## Tuning the strain normal to the plane of NbPt2Mo (Pm) by biaxial strain in the (001) plane

Calculations with r2SCAN in VASP serve to establish the biaxial strain in the (001) plane at which NbPt2Mo (Pm) attains a strain normal to the plane of 3.6 %, within 0.3 %. The available runs are restricted to the settings -2, -1, +1 and +2 %.

The search starts at -1 %, where the result is 1.1 %. As the current value is too low and a crystal that is stretched in a plane usually gets thinner across it, the search moves to -2 %. The result there is 3.7 %. The result agrees with the target of 3.6 % within the tolerance, so no further run is needed. From interpolation between the runs, exactly 3.6 % corresponds to a setting of about -1.96 %.